At which pressure does the lattice parameter a of ZnCuSn2O4 (P4mm) come to 3.7834 Å, within 0.0030 Å? We answer this with calculations using r2SCAN+rVV10 in the unnamed code. We restrict the calculations to the settings 0, 2, 4, 6 and 8 GPa, since the setup admits no others.

We begin with a run at 0 GPa. It gives 3.8043 Å. The current value is too high. Since pressure usually shortens the lattice parameters, the search moves to 2 GPa, which gives 3.7845 Å. With this result inside the tolerance around the target of 3.7834 Å, the search concludes after two runs.